Our target is a strain normal to the plane of 0.751 % for ZrTiN2 (P-6m2), within 0.070 %. We vary the biaxial strain in the (0001) plane and calculate each setting with LDA in CP2K. At present the workflow accepts just the settings -1.5, -0.75, +0.75 and +1.5 %.

At +0.75 %, the first calculation yields -0.335 %.

The last run leaves the value too low. It is known that a crystal that is stretched in a plane usually gets thinner across it. Accordingly, the next run takes -1.5 %, giving 0.767 %.

This falls within the tolerance, which completes the search in two runs.

If we interpolate between the runs, exactly 0.751 % falls at about -1.467 %.